## Search over share of Mg replaced by Cu for a prescribed formation energy of Mg3ZnO4 (Pmmm)

To identify the share of Mg replaced by Cu giving a formation energy of -1.2471 eV/atom (tolerance 0.0900 eV/atom) for Mg3ZnO4 (Pmmm), we performed PBEsol calculations in the unnamed plane-wave code at several settings. Runs are available at 0, 33.3, 66.7 and 100 % and at no other settings.

At 100 %, the calculated value is -0.6565 eV/atom. Since the first run was made at an extreme setting and the value obtained was too high, the remaining settings all lie on one side. Of these, 66.7 % is the next, and it gives -1.2766 eV/atom.

With the target of -1.2471 eV/atom now matched within the tolerance, the search ends after two runs. An interpolation of the results places the exact target of -1.2471 eV/atom at about 68.3 %.